Using UPET 0.3.1 at the PET-MAD-S 1.6+D3(BJ) level, we search for the strain along [0001] under uniaxial stress that brings the volume per atom of AlGa2In3N6 (P3m1) to 13.189 Å³ within 0.005 Å³. Runs are available at -0.5, 0, +0.5 and +1 % and at no intermediate values.

Starting from 0 %, the result is 13.156 Å³. Because stretching a crystal usually gives it more volume, a result that is too low points to +0.5 % as the next setting. This run gives 13.190 Å³. This lies within the tolerance of the target, so the search ends after two runs.